Which of 10 crystals of four elements has an effective hole mass of 0.130 mₑ, within 0.010 mₑ, is determined by calculating the effective hole mass for one candidate at a time with r2SCAN+SOC in the unnamed code. The crystal structures had been relaxed beforehand with HSE06. The minimum direct gap of each candidate is known from earlier calculations and is listed below.

| candidate | structure | minimum direct gap (eV) |
|---|---|---|
| Zn4BeTe2Se3 | Imm2 | 1.53 |
| Cd2SiSnP4 | I-4 | 1.58 |
| ZnCd4Te4Se | I-4m2 | 0.84 |
| Sr2ZnBiP | P2_1/m | 0.56 |
| ZnInAsSe | R3m | 0.47 |
| Cd4HgTe4Se | Imm2 | 0.41 |
| Mg2Zn2HgSe5 | I-4m2 | 1.29 |
| Mg2Cd3Te3Se2 | Cm | 1.47 |
| Mg2Zn3TeSe4 | R3m | 0.85 |
| GaCdSbSe | R3m | 0.36 |

For crystals of four elements, earlier results indicate that the effective hole mass is mostly larger where the minimum direct gap is larger. Candidates are chosen accordingly. Calculation of the first candidate, GaCdSbSe, yields 0.068 mₑ. A larger minimum direct gap is sought because the last value is too low. The candidate Sr2ZnBiP (0.56 eV) is taken and gives 0.130 mₑ. The crystal sought is thereby found, and no further candidates are examined.